# The volume per atom of AlMo4S8 (F-43m) as a function of share of Mo replaced by W

At which share of Mo replaced by W does the volume per atom of AlMo4S8 (F-43m) reach 18.078 Å³, within 0.010 Å³? I answer this question with calculations using SevenNet-l3i5 in SevenNet 0.13.0. The available data are limited to the settings 0, 25, 50, 75 and 100 %.

At 100 %, the starting point, the result is 17.922 Å³.

I began at one end of the range of settings, and the result there was too low. All remaining candidates lie on the opposite side, so the second run uses 50 %. It gives 18.141 Å³.

The straight line through the previous two results meets the target near 64 %. I chose 75 % as the closest setting and obtained 18.072 Å³.

This meets the target of 18.078 Å³ within the tolerance, which concludes the search.